Which of 13 crystals of space group P2_1/c has a minimum direct gap of 5.734 eV, within 0.200 eV? The minimum direct gap is calculated for one candidate at a time with PBEsol in CP2K. The calculations start from structures that had already been relaxed with r2SCAN. Below, each candidate is listed with its mean atomic mass, which is known beforehand.

\begin{tabular}{lr}
\hline
candidate & mean atomic mass (u) \\
\hline
NbSbO4 & 46.4 \\
GeS2O6 & 25.9 \\
Zn2SiSnO6 & 37.4 \\
GeTe2O6 & 47.1 \\
Ca2ZrSnS6 & 48.2 \\
HgP4 & 64.9 \\
ZrGeO4 & 38.0 \\
TiGeO4 & 30.7 \\
MgSc2GeO6 & 28.3 \\
LiBO2 & 12.4 \\
TaIrO4 & 72.9 \\
LuScAl2O6 & 37.0 \\
HfGeO4 & 52.5 \\
\hline
\end{tabular}

Among crystals of space group P2_1/c, a higher mean atomic mass has mostly gone with a smaller minimum direct gap in earlier results, and the search uses this as a guide. The calculation for GeTe2O6, the first candidate, gives 3.938 eV. The value falls short of the target. Next is MgSc2GeO6, which has a lower mean atomic mass (28.3 u), and it gives 4.439 eV. Since the value is too low, the search turns to a lower mean atomic mass, choosing LiBO2 (12.4 u). It gives 5.642 eV. With this result the target is met, and the search among the crystals is complete.